Which strain along [001] under uniaxial stress brings AlInSbAs (Pmm2) to the desired band gap

Using HSE06 in PySCF, I searched for the strain along [001] under uniaxial stress at which the band gap of AlInSbAs (Pmm2) equals 0.757 eV, within a tolerance of 0.009 eV. The calculations used crystal structures that had previously been relaxed with PBEsol. The calculations can only be carried out at 0, +1.2, +2.4 and +3.6 %, so the answer is limited to these settings.

The starting point was +1.2 %, where the result was 0.704 eV. The result is too low, but a single run cannot indicate the direction. A second run at +3.6 % gave 0.573 eV. The last two runs, joined by a straight line, suggest about +0.2 %. At 0 %, the nearest setting available, the result was 0.759 eV. With this result the target is met within the tolerance, after three runs.